Target: a band gap of 5.92 eV, within 0.20 eV, among 10 crystals of space group R-3m. Each candidate is calculated in turn using PBEsol in VASP 6.6.1.

Earlier calculations supply the formation energy for the candidates, tabulated here.

\begin{tabular}{lr}
\hline
candidate & formation energy (eV/atom) \\
\hline
KNaF2 & -2.6882 \\
Ca2PBr & -1.6368 \\
Ta2NbW2C5 & -0.3199 \\
Ca2AsI & -1.4985 \\
Zr4VC5 & -0.7855 \\
RbNaF2 & -2.6354 \\
ZrHf2B6 & -1.0905 \\
GeSb2Te4 & -0.0123 \\
Li3AgH4 & -0.2579 \\
W3Mo4 & 0.3969 \\
\hline
\end{tabular}

The choice is guided by earlier results for crystals of space group R-3m: where the formation energy is higher, the band gap is mostly smaller.

1. Starting with ZrHf2B6, the calculated band gap is 0.00 eV.
2. Too low, so the search moves to a lower formation energy and takes RbNaF2, with -2.6354 eV/atom. The result is 5.70 eV.
3. The last result is too low, so a crystal with a lower formation energy comes next: KNaF2, at -2.6882 eV/atom. It gives 6.06 eV.

This crystal is the one sought, and the search ends.